# Locating a chosen electron affinity among films that contain indium

The goal is a crystal with an electron affinity of 4.6 eV, within 0.1 eV. The candidates are 8 films that contain indium. We compute them one after another with PBEsol+D3 in SIESTA. The crystal structures were relaxed beforehand with PBE.

Known values of the band gap, from earlier calculations, are listed for each candidate in the table.

```json
[
  {"candidate": "InCuO2(11-20)", "crystal structure": "P6_3/mmc", "film": "8.4 Å", "band gap (eV)": 0.200},
  {"candidate": "InN(11-20)", "crystal structure": "wurtzite", "film": "10.7 Å", "band gap (eV)": 0.393},
  {"candidate": "AlInAsP(11-20)", "crystal structure": "R3m", "film": "8.2 Å", "band gap (eV)": 1.337},
  {"candidate": "AlIn2P3(11-20)", "crystal structure": "P3m1", "film": "8.2 Å", "band gap (eV)": 1.424},
  {"candidate": "InAlN2(11-20)", "crystal structure": "P3m1", "film": "10.0 Å", "band gap (eV)": 1.034},
  {"candidate": "Ga2InP3(110)", "crystal structure": "Cmc2_1", "film": "7.8 Å", "band gap (eV)": 1.740},
  {"candidate": "AlIn2As2P(11-20)", "crystal structure": "P3m1", "film": "8.4 Å", "band gap (eV)": 1.299},
  {"candidate": "InP(110)", "crystal structure": "zinc blende", "film": "8.4 Å", "band gap (eV)": 1.315}
]
```

The choice of candidates follows a trend in earlier results for films that contain indium. There, a larger band gap mostly comes with a smaller electron affinity. We start with AlInAsP(11-20), which gives 3.9 eV. The value lies below the target, so we move to a smaller band gap. InN(11-20) has 0.393 eV and gives 4.9 eV. The value lies above the target, so we move to a larger band gap. InAlN2(11-20) has 1.034 eV and gives 4.2 eV. A total of three runs did not yield the wanted crystal. The search rule, together with these results, points to a band gap between 0.393 eV and 1.034 eV. None of the untried candidates has a band gap within these bounds. The result closest to the target was that of InN(11-20), at 4.9 eV.